The aim is to identify one of 13 crystals of space group Pm that contain nitrogen with a band gap of 2.23 eV, accurate to 0.09 eV, and r2SCAN calculations in VASP are carried out candidate by candidate. The geometries entering these calculations stem from an earlier relaxation with PBEsol.

The following table records the mean atomic mass, already known for every candidate.

\begin{tabular}{lr}
\hline
candidate & mean atomic mass (u) \\
\hline
Si3GeSn2N8 & 36 \\
ZrHfTi4N6 & 45 \\
AlIn2PN2 & 53 \\
TiSiGeN4 & 29 \\
SiGe4SnN8 & 39 \\
TaNbCN & 75 \\
AlGaIn2N4 & 48 \\
Y2Sc3Al2InN8 & 37 \\
Hf3Ti2CrN6 & 64 \\
Sc2GaN3 & 34 \\
SiGeSnN4 & 39 \\
Zr2NbCN2 & 53 \\
YGa2BN4 & 37 \\
\hline
\end{tabular}

Since earlier results for crystals of space group Pm that contain nitrogen show that those with a higher mean atomic mass mostly have a smaller band gap, the mean atomic mass of each candidate offered a guide to where its band gap would lie.

AlIn2PN2 is taken as the first candidate and yields 0.00 eV. Because the last value is too low, TiSiGeN4 is chosen next for its lower mean atomic mass of 29 u, yielding 2.23 eV. This value matches the target of 2.23 eV within the tolerance, so this crystal is the one sought.